Goal: find the thickness of a film with (100) faces at which LaZnPO (P4/nmm) has a mean nearest-neighbour distance of 2.3644 Å, within 0.0010 Å. We use MACE-MPA-0 calculations in MACE. The data set covers 6, 8, 10 and 12 Å and no other settings.

First run: at 8 Å, 2.3394 Å. The result is below the target. A second run at 10 Å shows the direction. It gives 2.3619 Å. This is closer, but not close enough. We go further, to 12 Å. The result is 2.3643 Å. This matches the target of 2.3644 Å within the tolerance. The search stops after three runs.